## Locating the pressure at which Si4PbC7 (P-6) attains a prescribed lattice parameter c

We ask what pressure brings the lattice parameter c of Si4PbC7 (P-6) to 6.2055 Å, allowing a deviation of 0.0200 Å. The answer is sought through calculations with PBE+D3(BJ) in VASP 6.6.1. It should be kept in mind that the available settings are restricted to 0, 1, 2 and 3 GPa, and no calculation can be performed between or beyond them.

The first run, at 1 GPa, gives 6.4059 Å. It is known that pressure usually shortens the lattice parameters. With the current value too high, this fixes the side on which the search must continue, and the run with 2 GPa returned 6.2955 Å.

Taking the last two results as lying on a straight line gives an estimate of about 2.8 GPa for the target. The closest setting available is 3 GPa, where the calculation gives 6.2054 Å. The result falls within the tolerance of the target, and the search is complete after three runs.